This entry searches 12 crystals with the fluorite structure for one with an elastic constant C44 of 33.7 GPa, allowing 1.0 GPa. I calculate candidates in turn with PET-OMAD-S, using UPET.

The mean nearest-neighbour distance of each candidate is known from earlier calculations and is listed below.

| candidate | mean nearest-neighbour distance (Å) |
|---|---|
| PtSn2 | 2.793 |
| PtSi2 | 2.491 |
| NiGe2 | 2.454 |
| BaH2 | 2.701 |
| PdGe2 | 2.588 |
| SrH2 | 2.505 |
| CdF2 | 2.334 |
| CaF2 | 2.347 |
| SiPb2 | 3.023 |
| SrF2 | 2.493 |
| CoSi2 | 2.301 |
| IrSn2 | 2.744 |

For crystals with the fluorite structure, earlier results suggest that a larger mean nearest-neighbour distance mostly goes with a lower elastic constant C44, and the choice of candidates follows this.

I start with IrSn2, which gives 31.4 GPa.

The value falls short, so I move to BaH2, where the mean nearest-neighbour distance is smaller (2.701 Å). It gives 22.3 GPa.

The result for BaH2 goes against the guide, so mean nearest-neighbour distance cannot be the only factor. The search continues from here. Since the value is too low, a smaller mean nearest-neighbour distance is needed. PdGe2 has 2.588 Å and gives 4.4 GPa.

Against the tendency, PdGe2 moved the value away from the target. Mean nearest-neighbour distance is clearly not all that counts. I continue. Since the value is too low, a smaller mean nearest-neighbour distance is needed. CaF2 has 2.347 Å and gives 34.3 GPa.

The search is complete after four runs, since this crystal is the one that was looked for.